# Finding a crystal with a given density of states near the Fermi level among crystals of space group Pmn2_1

The search ran over 13 crystals of space group Pmn2_1, looking for a density of states near the Fermi level of 0.61 states/eV per atom within 0.02 states/eV per atom. Candidates were calculated one after another with PBEsol in the unnamed code. Here is the volume per atom for each candidate, as known from earlier calculations.

```
candidate  volume per atom (Å³)
GaPd2Sb                   17.44
ZrPtSi2                   15.46
CoAgGe2                   15.17
TiPtSiGe                  15.71
MnFeP2                    11.02
GeSn2C                    21.37
ZrNiSi2                   14.04
CoPtSiGe                  13.82
HfPtGe2                   17.54
MnCoCS                    10.58
TiNiSi2                   12.69
TaPtSi2                   14.53
TiIrSi2                   13.85
```

Among crystals of space group Pmn2_1, earlier results showed a larger volume per atom mostly going with a lower density of states near the Fermi level, and that guided which candidate we picked.

We started with HfPtGe2, which gave 0.37 states/eV per atom. That was too low, so the next crystal had a smaller volume per atom. It was CoPtSiGe, with 13.82 Å³, and it gave 0.22 states/eV per atom. Against the rule, CoPtSiGe ended up further from the target, a reminder that volume per atom was not everything. We carried on. With the result below the target, we chose MnCoCS, which had a smaller volume per atom at 10.58 Å³, and got 0.60 states/eV per atom. That result met the target, and we were done after three runs.